Calculations with CHGNet 0.3.0 in the chgnet package are made, one candidate after another, to find which of 11 crystals that contain aluminium reaches a volume per atom of 8.98 Å³ within 0.40 Å³.

The candidates, together with their known mean atomic mass, are as follows:

| candidate | structure | mean atomic mass (u) |
|---|---|---|
| GaAlN2 | Cm | 31 |
| AlN | rock salt | 20 |
| AlAgS2 | P6_3/mmc | 50 |
| AlInSbN | P3m1 | 69 |
| TiAlBi2O6 | P4/mmm | 59 |
| Al2NiPt | P4/mmm | 77 |
| HfTi3AlN3 | P-3m1 | 49 |
| Al2CoO4 | spinel | 25 |
| NbAlO4 | Cmmm | 31 |
| AlGaIn2N4 | Pm | 48 |
| Al2BAsP2 | Imm2 | 34 |

Earlier results for crystals that contain aluminium show that those with a higher mean atomic mass mostly have a larger volume per atom. This guides the choice of candidates.

The first candidate is AlAgS2, for which the volume per atom comes out as 19.93 Å³.

The value lies above the target. The search therefore turns to AlN, whose mean atomic mass of 20 u is lower, and obtains 8.40 Å³.

According to a linear estimate, a mean atomic mass of approximately 22 u should meet the target. The nearest of the remaining crystals is Al2CoO4, whose mean atomic mass is 25 u, and the calculation gives 9.80 Å³.

The search ends without a match. From the results so far and the rule that guided the search, the wanted crystal should have a mean atomic mass between 20 u and 25 u. None of the untried candidates falls in that range. The closest result was that of AlN, at 8.40 Å³.